### Li2Mn3NiO8 (R-3m): adjusting biaxial strain in the (0001) plane to reach a wanted volume per atom

At what biaxial strain in the (0001) plane does the volume per atom of Li2Mn3NiO8 (R-3m) come to 9.96 Å³, within 0.01 Å³? Calculations with SevenNet-l3i5+D3(BJ) in SevenNet will settle this. The calculations are limited to a fixed set of settings, namely -1, -0.5, 0, +0.5 and +1 %, and no values in between are available.

Starting at 0 %, we find 10.06 Å³. The value so far is too high. Since stretching a crystal usually gives it more volume, the next setting should lie on the side this indicates, and so we take -0.5 %, which gives 10.00 Å³. From a linear estimate based on the last two runs, the target should lie near -0.83 %. The run at -1 %, as close as the settings allow, gives 9.94 Å³. So the search stops short. The results for -1 % and -0.5 %, which are adjacent settings, bracket the target of 9.96 Å³, but neither is close enough. Of the two, -1 % comes nearer, at 9.94 Å³. Drawing a straight line between them, the target would be reached at about -0.83 %.